Biaxial strain in the (0001) plane as a route to a target strain normal to the plane in Mg2AsI (R3m)

Which biaxial strain in the (0001) plane gives Mg2AsI (R3m) a strain normal to the plane of 2.7 %, within 0.2 %, is determined here by calculations with PET-OMAD-S in UPET 0.3.1. Runs could be performed at -3, -1.5, +1.5 and +3 % and at no other settings.

The search begins at −1.5 %, which gives 1.2 %. Here the value was too low, and a crystal that is stretched in a plane usually gets thinner across it. The next setting chosen on that basis was −3 %, giving 2.6 %. The result falls within the tolerance, which concluded the search.